## The biaxial strain in its plane at which SnTeSe (single layer) attains a chosen mean nearest-neighbour distance

The aim here is to find the biaxial strain in its plane at which SnTeSe (single layer) has a mean nearest-neighbour distance of 2.8678 Å to within 0.0020 Å. We address this with PW91 in VASP. Runs are available at 0, +1.2, +2.4 and +3.6 % and at no other settings.

Our first calculation was done at +1.2 %. It yields 2.8542 Å. The value so far is too low. Since stretching a crystal usually moves its atoms apart, the next run moved to +2.4 %, which gave 2.8669 Å. This meets the target of 2.8678 Å within the tolerance, which concludes the search.